Target: a density of 5.218 g/cm³ ± 0.300 g/cm³, among 16 crystals of space group P4/mmm that contain hydrogen. Each density is calculated individually with PBE in VASP.

For all candidates, the mean atomic mass is known in advance:

| candidate | mean atomic mass (u) |
|---|---|
| Be2NiH | 19.4 |
| HgH2 | 67.5 |
| CdH2 | 38.1 |
| Na2H3 | 9.8 |
| Sb2P3H | 56.2 |
| CsBi2H4 | 79.3 |
| KAu2H | 108.5 |
| SmBiH3 | 72.5 |
| ZnH2 | 22.5 |
| MgMoH4 | 20.7 |
| PrMgH | 55.4 |
| MoH4 | 20.0 |
| InH | 57.9 |
| ZrH6 | 13.9 |
| Li2H | 5.0 |
| CaOsH | 77.1 |

Earlier results for crystals of space group P4/mmm that contain hydrogen show that those with a higher mean atomic mass mostly have a higher density. This guides the choice of the next candidate.

1. The first candidate is CsBi2H4, with a density of 6.635 g/cm³.
2. Since the value is too high, we choose InH, whose mean atomic mass is lower at 57.9 u. The result is 5.991 g/cm³.
3. The last two results, on a straight line, reach the target at a mean atomic mass of about 32.2 u. We take CdH2 (38.1 u), the nearest remaining, and get 5.100 g/cm³.

This crystal matches the target of 5.218 g/cm³, and the search ends after three runs.